Target: a lattice parameter c of 7.951 Å (tolerance 0.003 Å) for W2Si3Ge (Imma), adjusted through the pressure. Method: PBE, VASP. Within this data set, the setting takes the values 0, 1.5, 3 and 6 GPa only.

The initial calculation at 6 GPa yields 7.903 Å. The result is too low. The side of the next step is fixed by the fact that pressure usually shortens the lattice parameters, and the run at 3 GPa gave 7.934 Å. Drawing a straight line through the last two points places the target at about 1.4 GPa. The run at 1.5 GPa, the nearest available setting, gives 7.950 Å. The deviation from the target of 7.951 Å is within the tolerance, and the search ends after three runs.